The aim is to find the biaxial strain in the (001) plane at which Ti2Al2RhRu3 (P4/mmm) has a volume per atom of 13.56 Å³, within 0.03 Å³. The volume per atom is calculated with PET-OMAD-S in UPET 0.3.1. Calculations are available only at -2, -1, 0, +1 and +2 %.

We start at 0 %, which gives 13.71 Å³. The value so far is too high. Since stretching a crystal usually gives it more volume, the next setting is −1 %, which gives 13.54 Å³. With this result inside the tolerance, the search is complete after two runs. By interpolation, the setting for exactly 13.56 Å³ is about −0.88 %.